The question is which of 11 crystals that contain arsenic reaches a density of 3.9 g/cm³, within 0.3 g/cm³. I compute the candidates one by one with OFR2 in VASP.

For all candidates, the mean atomic mass is known in advance:

| candidate | structure | mean atomic mass (u) |
|---|---|---|
| WAs2 | C2/m | 111 |
| Al2AsP | P-6m2 | 40 |
| GaInAs2 | P3m1 | 84 |
| Ti3AsO2 | P-3m1 | 42 |
| KMg4As2P | P4/mmm | 40 |
| Mo2AsN | Pmm2 | 70 |
| GaAl3As4 | R3m | 56 |
| BAs | R-3m | 43 |
| Ba2TaAsO6 | Fm-3m | 63 |
| WAs2 | Cmc2_1 | 111 |
| AlBSbAs | R3m | 59 |

I chose candidates with this in mind: among crystals that contain arsenic, earlier results show that the density is mostly higher where the mean atomic mass is higher. Starting with Mo2AsN, I obtain a density of 8.9 g/cm³. To bring the value down, I pick Al2AsP, with a lower mean atomic mass (40 u), and get 3.9 g/cm³. This is the crystal I was looking for.